Goal: find the biaxial strain in the (0001) plane at which the strain normal to the plane of PtRh5B6 (R32) reaches -1.08 %, within 0.20 %. Calculations with PBEsol in Quantum ESPRESSO 7.5 are used to answer this. We can run at -1, -0.5, +0.5 and +1 %, with nothing in between.

Starting point +0.5 % yields -0.77 %.

Current result is too high, and a crystal that is stretched in a plane usually gets thinner across it. That points to +1 %, which comes out at -1.53 %. Outcome: nothing within tolerance. Results for the neighbouring settings +0.5 % and +1 % lie on either side of -1.08 %. +0.5 % comes closest with -0.77 %, and a straight line between the two reaches the target at about +0.70 %.